# A search over the biaxial strain in the (001) plane for a desired minimum direct gap in Ba2ZrSnO6 (P4/mmm)

This section seeks the biaxial strain in the (001) plane for which Ba2ZrSnO6 (P4/mmm) attains a minimum direct gap of 2.24 eV, allowing a deviation of 0.02 eV. The minimum direct gap is calculated with LDA using SIESTA 5.4.2. Runs were possible at -2.4, -1.2, 0, +1.2 and +2.4 % only, and the discussion below is confined to these settings.

As a starting point, the calculation at 0 % gives 2.45 eV. Because the value is too high and one run does not show which way to move, a second setting, -2.4 %, is tried. The result there is 2.62 eV. A linear estimate based on the last two runs places the target near +3.0 %. The closest setting that can be used is +2.4 %, and there the result is 2.25 eV. The result agrees with the target of 2.24 eV to within the tolerance, so no further runs are required.